For SrCaSn2O6 (P4/mmm), the pressure is sought at which the lattice parameter a comes to 4.030 Å, with a tolerance of 0.002 Å. Each run is a PBEsol calculation in VASP. Calculations are available only at 0, 1.5, 3 and 6 GPa.

A first calculation at 0 GPa yields 4.044 Å. It is known that pressure usually shortens the lattice parameters. Given a result that is too high, the search continued with 3 GPa, which gave 4.019 Å.

From a linear estimate through the last two points, the target lies at about 1.7 GPa. The next run therefore uses 1.5 GPa and gives 4.031 Å. This satisfies the tolerance around the target 4.030 Å, and the search concludes after three runs.